Using GPAW 26.7.0 at the RPBE level, we search for the biaxial strain in the (100) plane that brings the density of SiGeO4 (Cmmm) to 5.15 g/cm³ within 0.02 g/cm³. The accessible settings are limited to -2, -1, 0, +1 and +2 %.

Starting from 0 %, the result is 5.00 g/cm³. Because stretching a crystal usually lowers its density, a result that is too low points to -1 % as the next setting. This run gives 5.08 g/cm³. A straight line through the last two runs reaches the target near -1.9 %. The nearest available setting, -2 %, gives 5.16 g/cm³. Agreement with the target of 5.15 g/cm³ is within the tolerance, which concludes the search after three runs.